Adjusting the strain along [110] under uniaxial stress to reach a target uniaxial stress in TaSiGe (I4mm)

At which strain along [110] under uniaxial stress does the uniaxial stress of TaSiGe (I4mm) come to 6.7 GPa, within 0.7 GPa? This is found out here by a series of calculations with PBE, carried out in SIESTA 5.4.2. The choice of settings is limited, since a run can be set up only at -2, -1, +1 and +2 %.

At -2 %, the first run gives -7.6 GPa. The result obtained so far is too low. This can be corrected by using the fact that more stretching needs more tensile stress. On that basis +1 % is chosen, giving 3.3 GPa. By a linear estimate through the last two points, about +1.9 % would be needed. The run is therefore made at +2 %, the nearest available setting, and gives 6.3 GPa. The target is therefore met within the tolerance, and the search ends here after three runs.